**Identification of a crystal with a specified lattice parameter a among crystals of space group Fm-3m that contain oxygen**

The task was to find which of 10 crystals of space group Fm-3m that contain oxygen has a lattice parameter a of 7.672 Å, within 0.020 Å. The lattice parameter a was calculated for one candidate at a time with HSE06 in the unnamed plane-wave code.

The mean atomic mass was known for each candidate in advance:

| candidate | mean atomic mass (u) |
|---|---|
| Ca2SiGeO6 | 27.69 |
| Ca2ScRuO6 | 32.22 |
| Sr2TiRuO6 | 42.02 |
| Ca2AlRuO6 | 30.42 |
| Ba2TaInO6 | 66.64 |
| Ba2ZnWO6 | 61.99 |
| ScTaPb2O6 | 73.63 |
| Ba2ScRuO6 | 51.67 |
| KBaTi2O6 | 36.82 |
| KBaV2O6 | 37.43 |

For crystals of space group Fm-3m that contain oxygen, earlier results indicated that the lattice parameter a was mostly larger where the mean atomic mass was higher. The search made use of this. Run one was done for Ba2ScRuO6 and gave 8.111 Å. To bring the value down, a lower mean atomic mass was needed. Ca2SiGeO6, at 27.69 u, was calculated and returned 7.295 Å. A linear estimate from the last two results placed the target near a mean atomic mass of 38.77 u. The closest remaining candidate, KBaV2O6 at 37.43 u, returned 7.669 Å. The target of 7.672 Å was met by KBaV2O6, at 7.669 Å, after three runs.